Search among crystals of space group P2/m that contain sulfur for a target lattice parameter b

Target: a lattice parameter b of 3.6634 Å, within 0.0060 Å. Candidates: 9 crystals of space group P2/m that contain sulfur. Method: PBE+D3(BJ) in the unnamed plane-wave code, one candidate per run.

Candidates and their known mean atomic masses:

<table>
<tr><th>candidate</th><th>mean atomic mass (u)</th></tr>
<tr><td>HfSeS</td><td>97</td></tr>
<tr><td>NbSbS4</td><td>57</td></tr>
<tr><td>TaSnS4</td><td>71</td></tr>
<tr><td>HfTiSe2S2</td><td>75</td></tr>
<tr><td>VSnS4</td><td>50</td></tr>
<tr><td>ZrHf2TiS8</td><td>63</td></tr>
<tr><td>ZrSnSe2S2</td><td>72</td></tr>
<tr><td>NbSnS4</td><td>57</td></tr>
<tr><td>GeSeS</td><td>61</td></tr>
</table>

Earlier results for crystals of space group P2/m that contain sulfur show that those with a higher mean atomic mass mostly have a larger lattice parameter b. This guides the choice of candidates.

First run: GeSeS, with a lattice parameter b of 3.5068 Å. Below target. Next is HfTiSe2S2, with a higher mean atomic mass (75 u). Result: 3.5368 Å. The result falls short of the target. The next candidate has a higher mean atomic mass: HfSeS (97 u), which gives 3.6595 Å. This crystal is the one sought, and the search ends.